Using Quantum ESPRESSO 7.5 with PBE, we vary the biaxial strain in the (0001) plane for SiO2 (P6_222) until its in-plane stress comes to -1.587 GPa, within 0.300 GPa. We can run the calculation at -2, -1, +1 and +2 %, but not at any other setting.

We start at -2 % and obtain -2.896 GPa. Setting -1 % is tried next and gives -1.449 GPa. The choice follows from the last result being too low, since more stretching needs more tensile stress. This is within the tolerance, so the search stops here.